The question is which of 12 crystals that contain oxygen reaches a band gap of 2.54 eV within 0.20 eV. Each candidate gets its own LDA calculation in GPAW 26.7.0. The geometries come from an earlier relaxation with r2SCAN.

Below are the candidates with their known mean atomic mass.

```
candidate,mean atomic mass (u)
Li2ZrO3 (C2/c),25.52
SiGeSn2O8 (I-4),38.84
CsLuTi2O6 (Amm2),49.96
K2TiWO6 (P4/mmm),40.59
MgBi2O6 (P-42_1m),59.81
MgGe2O5 (P-1),31.20
HfNb3O8 (Pmmm),48.77
CaTeO4 (Cmcm),38.61
Sr2NbAlO6 (Fm-3m),39.11
Al2O3 (R-3c),20.39
CaSn2PbO6 (I-42m),58.07
ZrHf2SiO8 (P-42m),50.36
```

I rely on a trend seen in earlier results for crystals that contain oxygen: those with a higher mean atomic mass mostly have a smaller band gap.

For Al2O3, the first candidate, I get 6.19 eV.

The result is too high. Next is K2TiWO6, whose mean atomic mass is higher at 40.59 u, and it gives 0.00 eV.

Drawing a straight line through the two most recent results, the target corresponds to a mean atomic mass of roughly 32.30 u. Of the candidates left, MgGe2O5 (31.20 u) is nearest, and its result is 2.57 eV.

This is the crystal I was looking for.